Which of 14 crystals that contain aluminium reaches an elastic constant C12 of 58 GPa within 5 GPa? We answer this by calculating each candidate in turn with PBEsol in the unnamed plane-wave code.

From earlier calculations, the volume per atom of each candidate is known:

| candidate | structure | volume per atom (Å³) |
|---|---|---|
| TiAlWMo | P4mm | 15.4 |
| ZrAl2PbO6 | P4/mmm | 10.1 |
| Al4GaP5 | R3m | 20.4 |
| Al5Mo | R32 | 15.2 |
| AlGa3InP5 | R3m | 21.2 |
| AlInCu2O4 | P-3m1 | 11.7 |
| V3Al2WC2 | P3m1 | 12.1 |
| Mn3AlCo4 | Im-3m | 11.1 |
| Mg2AlAgSe4 | I-42m | 25.1 |
| ZnAlSbTe | R3m | 28.6 |
| TiTaAlRu | P4mm | 15.6 |
| AlRu2Mo3 | P4/mmm | 14.5 |
| AlGa3In2N6 | P31m | 12.5 |
| AlInO3 | R-3c | 9.9 |

Earlier results for crystals that contain aluminium show that those with a larger volume per atom mostly have a lower elastic constant C12. This guides the choice of candidates.

We begin with Mn3AlCo4, which gives 174 GPa. Too high. The next candidate, Mg2AlAgSe4, has a larger volume per atom (25.1 Å³) and yields 48 GPa. The value falls short, so we move to AlGa3InP5, with a smaller volume per atom of 21.2 Å³. It returns 49 GPa. Since the value lies below the target, we choose a smaller volume per atom and calculate Al4GaP5 (20.4 Å³), which gives 55 GPa. That matches the target of 58 GPa, and the search stops after four runs.